### SiGe3O8 (P2/m): biaxial strain in the (100) plane for a specified band gap

The biaxial strain in the (100) plane that brings the band gap of SiGe3O8 (P2/m) to 3.072 eV ± 0.030 eV is sought, using r2SCAN in VASP. Runs are possible only at -1, 0, +1 and +2 %.

At -1 %, the result is 3.264 eV.

The first run already used a setting at the end of the range, and its value came out too high. That leaves only the settings on one side of it, so the next run uses 0 %. It gives 3.072 eV. The target is met within the tolerance, which ends the search.